To find which of 11 crystals that contain gallium reaches a band gap of 0.986 eV (within 0.040 eV), I ran PBE+D3(BJ) in VASP 6.6.1 on one candidate after another.

From earlier calculations I already had the formation energy of each candidate:

```
candidate,structure,formation energy (eV/atom)
GaCuS2,P-6m2,-0.3235
GaAuTeSe,P3m1,-0.0214
Al3GaTe2SeS,P3m1,-0.4842
GaAgBr4,C2/m,-0.7812
Ba2GaAuH8,P4mm,-0.1360
Ga4Te3Se3,P2/m,-0.2905
GaAs,zinc blende,-0.3088
Ga6TeSe3S2,P321,-0.5598
Ga2SeS,P2_1/m,-0.5721
VGaSe2S2,P-6m2,-0.4186
Al2Ga3B3N8,Pmm2,-0.5075
```

Earlier results for crystals that contain gallium suggest that the band gap is mostly smaller when the formation energy is higher. That guided my choice.

1. For GaAs, my first candidate, the band gap is 0.415 eV.
2. To bring the value up, Al3GaTe2SeS is chosen for its lower formation energy (-0.4842 eV/atom). Result: 0.692 eV.
3. The value is too low, so Ga6TeSe3S2 is tried next for its lower formation energy of -0.5598 eV/atom. It gives 1.000 eV.

This is the one, and the search ends here.